**Which of the crystals that contain carbon has the mean nearest-neighbour distance we want**

Which of 10 crystals that contain carbon has a mean nearest-neighbour distance of 1.9959 Å, to within 0.0100 Å? To find out, the mean nearest-neighbour distance is calculated for one candidate at a time with PBE in Quantum ESPRESSO.

The candidates and their known values of mean atomic mass are these:

| candidate | structure | mean atomic mass (u) |
|---|---|---|
| ZrTi2C3 | Immm | 37.2 |
| TaAlC2 | R-3m | 58.0 |
| Hf5C2N3 | R-3m | 95.8 |
| TiC3O8 | C2/m | 17.7 |
| CoAuSe2C2 | Pc | 73.0 |
| Hf5Al2C3 | R-3m | 98.2 |
| NbWCN | Pmm2 | 75.7 |
| Hf4TiCN4 | R3m | 83.0 |
| Zr5CN4 | I4/m | 52.4 |
| TaWC2 | P4/mmm | 97.2 |

For crystals that contain carbon, past results indicate that the mean atomic mass and the mean nearest-neighbour distance tend to rise together. A higher mean atomic mass therefore points to a larger mean nearest-neighbour distance, which informs the next choice.

1. For TiC3O8, the first crystal calculated, the mean nearest-neighbour distance is 1.5478 Å.
2. Too low, so we turn to a higher mean atomic mass, choosing CoAuSe2C2 (73.0 u), which gives 1.9966 Å.

This is the crystal being sought, so the search ends here.